Finding a crystal with a given entropy at 298 K among crystals of two elements

The question is which of 9 crystals of two elements has an entropy at 298 K of 23.90 J/(K·mol of atoms), within 0.50 J/(K·mol of atoms). The entropy at 298 K is calculated for one candidate at a time, with PBEsol in VASP 6.6.1.

The following table gives one known value per candidate, the mean atomic mass.

```
candidate,mean atomic mass (u)
Na2O (antifluorite),20.66
Al3Rh (P-6m2),45.96
ScAs (rock salt),59.94
InF3 (R-3c),42.95
Ti3Hg (Pm-3n),86.05
TaW (Fd-3m),182.39
BaPd5 (P6/mmm),111.57
ZrSi2 (Cmcm),49.13
Li2O (antifluorite),9.96
```

We use a rule from earlier results for crystals of two elements. In these crystals, the entropy at 298 K mostly rises with the mean atomic mass. So a higher mean atomic mass points to a higher entropy at 298 K.

We start with Ti3Hg. The calculation gives 31.45 J/(K·mol of atoms). This is above the target. A lower mean atomic mass should help. InF3 has a mean atomic mass of 42.95 u, and its result is 27.41 J/(K·mol of atoms). This result is too high. A crystal with a lower mean atomic mass is tried next. That is Na2O, with a mean atomic mass of 20.66 u. It gives 24.95 J/(K·mol of atoms). A straight line through the last two results puts the target at a mean atomic mass of about 11.15 u. Among the remaining candidates, Li2O comes nearest, at 9.96 u. It gives 12.14 J/(K·mol of atoms). This search did not find a suitable crystal. For the target of 23.90 J/(K·mol of atoms), the wanted mean atomic mass should lie between 9.96 u and 20.66 u. This range follows from the results so far and from the rule used in the search. No candidate still to be tried falls in it. The closest result in four runs was 24.95 J/(K·mol of atoms), found for Na2O.